# Which of the films that contain selenium has the net spin moment per atom we need

To find a crystal with a net spin moment per atom of 0.966 μB (within 0.060 μB) among 11 films that contain selenium, I ran PBE calculations in VASP 6.6.1, one candidate after another.

The candidates' mean nearest-neighbour distances, from calculations done earlier, are set out in this table:

```
candidate        crystal structure                     film  mean nearest-neighbour distance (Å)
MnCuSe2(11-20)                R-3m                    3.7 Å                                2.326
NaCrSe2(11-20)                R-3m                    5.7 Å                                2.590
MnNiTeSe(11-20)               P3m1                    5.8 Å                                2.437
CrSe(10-10)              NiAs type                   13.1 Å                                2.636
LaMn2Se3(001)                    –   9 Å, Mn at the surface                                2.794
V2SeO3(100)                      –   9 Å, Se at the surface                                1.946
FeCuSe2(11-20)                P3m1                    5.9 Å                                2.333
MnFeSe2(11-20)               P-3m1                    7.6 Å                                2.472
Ti3SeO5(110)                     –  10 Å, Se at the surface                                1.998
Fe2TeSe(11-20)               P-6m2                    6.0 Å                                2.341
Co3Te4Se2(010)                   –   9 Å, Se at the surface                                2.474
```

Past results for films that contain selenium show the mean nearest-neighbour distance and net spin moment per atom rising together for the most part, with a larger mean nearest-neighbour distance generally meaning a larger net spin moment per atom. That shaped the order of the search.

I started with Fe2TeSe(11-20), which came out at 1.109 μB.

That is too high, so the next candidate had a smaller mean nearest-neighbour distance: MnCuSe2(11-20), at 2.326 Å. It gave 1.000 μB.

This crystal fits the target, so no further candidates needed checking.